To find the biaxial strain in the (001) plane at which Ba2TiSnO6 (P4/mmm) has a band gap of 2.893 eV within 0.020 eV, runs at several settings are calculated with r2SCAN in GPAW. Calculations are available only at 0, +0.8, +1.6 and +2.4 %.

A first run at +1.6 % yields 2.760 eV. That is too low. To find out which way the value moves, a second run is made at +2.4 %, and it gives 2.645 eV.

The last two runs, joined by a straight line, point to about +0.67 %. The nearest setting on offer is +0.8 %. It gives 2.879 eV. The target is reached within the tolerance, and the search finishes here.